Finding the pressure that gives NaZn2 (P6/mmm) the wanted mean nearest-neighbour distance

The question is at which pressure the mean nearest-neighbour distance of NaZn2 (P6/mmm) comes to 2.67 Å, within 0.01 Å. It is settled by PBEsol calculations run in GPAW 26.7.0. Possible settings: 0, 4, 8 and 16 GPa only.

At 0 GPa the result is 2.75 Å. Current result too high, and pressure usually brings the atoms closer together, so the search moves to 4 GPa. Result: 2.67 Å. Close enough to 2.67 Å, and the search stops here.